## Matching a target band gap within a set of crystals of four elements

The task is to pick, from 9 crystals of four elements, a crystal whose band gap is 2.992 eV, within 0.100 eV. The band gap is computed with rSCAN in Quantum ESPRESSO 7.5, one candidate after another. Before these calculations, the structures had been relaxed with a different method, PBEsol. Each candidate's mean atomic mass is known beforehand and shown below.

```
candidate   structure  mean atomic mass (u)
Sr2HfTiO6       Fm-3m                  49.8
KLiTa2O6          R32                  50.4
TiCr3Al2C2       P3m1                  35.2
ScTaV2Re2        Imm2                 116.7
Al9CuAgIr        P4mm                  50.5
Cs2AgAuCl6     I4/mmm                  78.3
Li2TiMoO6          R3                  25.4
Ti2TaVSi4        Pmmm                  55.0
Na3LiZn2S4       Imm2                  33.5
```

Earlier results for crystals of four elements suggest that a higher mean atomic mass usually goes with a smaller band gap, and we use that to guide the choice. The first candidate is ScTaV2Re2, with a band gap of 0.000 eV. Too low, so the next choice is Ti2TaVSi4, whose mean atomic mass is lower at 55.0 u. The result is 0.000 eV. Since the result is too low, I moved to a crystal with a lower mean atomic mass, namely Li2TiMoO6 (25.4 u), which gives 2.952 eV. That is within tolerance, so this crystal is the answer to the search.